At which biaxial strain in the (110) plane does the in-plane stress of TiN (rock salt) reach 5.803 GPa, within 1.000 GPa? We answer this with PBE calculations in SIESTA 5.4.2. Only the settings -2, -1, +1 and +2 % are available, so the search is limited to these values.

First setting: -2 %. Result: -12.296 GPa.
So far the result is too low. We know that more stretching needs more tensile stress, so the next run uses -1 %. It gives -5.911 GPa.
A linear estimate based on the last two runs gives +0.8 %. Next is +1 %, the closest available setting, with a result of 5.585 GPa.
This is within the tolerance, so the search ends here.